## A crystal with a chosen maximum atomic spin moment among crystals of space group P4mm

I looked for a crystal with a maximum atomic spin moment of 1.8 μB, within 0.1 μB, among 8 crystals of space group P4mm, working through them one at a time with LDA in CP2K 2026.2. Before these calculations, the structures were relaxed with PBE.

For each candidate, the density of states near the Fermi level is known from earlier calculations. Here they are:

```
candidate   DOS within 0.2 eV of the Fermi level (states/eV per atom)
Mn2Al2GaGe                                                        0.4
VBiO3                                                             0.5
MnBiO3                                                            0.2
V2SeI2O                                                           1.0
Sc2V2SiGe                                                         1.1
Co2SeI2O                                                          0.9
TiAlNiCu                                                          0.9
Mn3GaFe3Ge                                                        0.9
```

Since earlier results for crystals of space group P4mm show that a higher density of states near the Fermi level mostly comes with a smaller maximum atomic spin moment, I let this guide the choice. For Sc2V2SiGe, the first one I calculated, the result was 0.0 μB. To bring the value up, the next candidate needed a lower density of states near the Fermi level, so I took VBiO3 (0.5 states/eV per atom), which gave 1.8 μB. This is therefore the crystal the search was meant to find, reached after two runs.